**Selecting among crystals that contain zinc by formation energy**

We seek, among 10 crystals that contain zinc, a crystal whose formation energy equals −0.5949 eV/atom to within 0.0300 eV/atom, calculating the formation energy of each candidate in turn with VASP 6.6.1 using r2SCAN.

Previous calculations have established the volume per atom for each candidate, and the table that follows gathers these results.

| candidate | structure | volume per atom (Å³) |
|---|---|---|
| Zn5Te4Se | Cm | 27.3 |
| Zn2CdHg2PbS6 | P1 | 22.0 |
| ZnCu2SnSeS3 | C2 | 20.6 |
| ZnIn4As4S | R3m | 26.9 |
| MgZn3S4 | Pm | 20.3 |
| ZnSe | wurtzite | 22.7 |
| ZnP2C | I-42d | 24.0 |
| ZnAgF3 | Pnma | 12.4 |
| Zn3Hg3Te5S | P3m1 | 30.4 |
| Zn3CdHg2Se3S3 | Cm | 24.2 |

Earlier results for crystals that contain zinc point to a common trend: where the volume per atom is larger, the formation energy is mostly higher as well. This relation guided the choice of candidates.

Beginning with ZnSe, one obtains a formation energy of −0.8428 eV/atom.

As the result falls short of the target, the search turns to a crystal with a larger volume per atom, namely Zn3CdHg2Se3S3 (24.2 Å³), and obtains −0.5970 eV/atom.

This value matches the target of −0.5949 eV/atom within the tolerance, so this crystal is the one sought.